This search looks for the strain along [001] under uniaxial stress that gives TaMo3S8 (Pmm2) a volume per atom of 18.100 Å³. The tolerance is 0.010 Å³. Each run uses r2SCAN+D3(BJ) in VASP. Settings are fixed in advance. They are -2.4, -1.6, -0.8 and 0 %, and runs are possible at these only.

A first calculation at 0 % gives 18.194 Å³.

So far the result is too high. Since stretching a crystal usually gives it more volume, the search moves to -0.8 %. That run gives 18.105 Å³.

This lies within the tolerance. The search took two runs.